Solution: choosing the strain along [010] under uniaxial stress that gives GeSnO4 (Cmmm) its wanted density

Problem: at which strain along [010] under uniaxial stress does the density of GeSnO4 (Cmmm) reach 6.53 g/cm³, within 0.01 g/cm³? Calculations with r2SCAN in VASP answer this. Only the following settings are available: -1.2, 0, +1.2 and +2.4 %.

A first calculation at 0 % yields 6.59 g/cm³. The value so far is too high. Since stretching a crystal usually lowers its density, the next setting is +1.2 %, which gives 6.53 g/cm³. Here the result meets the target of 6.53 g/cm³ within the tolerance, and the search is finished.